Our aim was to tune the biaxial strain in the (001) plane until the mean nearest-neighbour distance of Au4SnPbP4 (Amm2) came within 0.001 Å of 2.378 Å. All runs were done in the unnamed plane-wave code with r2SCAN. Our choice was restricted to the settings we could actually run, which were -2.25, -1.5, -0.75 and 0 %.

The first run, at −2.25 %, gives 2.373 Å. Our current value is too low. From physics we expect that stretching a crystal usually moves its atoms apart. Following that, we chose −0.75 %, and it gave 2.384 Å. The linear estimate from the last two runs is about −1.57 %. We used −1.5 %, the nearest available setting, which gives 2.378 Å. That is within the tolerance, so the search stops here.